Finding the strain along [110] under uniaxial stress that gives MnFe6Pt (P4/mmm) the wanted uniaxial stress

I want to know at which strain along [110] under uniaxial stress the uniaxial stress of MnFe6Pt (P4/mmm) comes to 0.72 GPa, within 0.20 GPa. To find out, I run PBEsol calculations in VASP 6.6.1. The settings at which I am able to carry out runs are -1, -0.5, +0.5 and +1 %.

At −0.5 % the calculation gives −0.79 GPa. My result is too low at this point. Since more stretching needs more tensile stress, the next setting should be +0.5 %. It gives 0.78 GPa. The result is close enough to the target, so I end the search after two runs.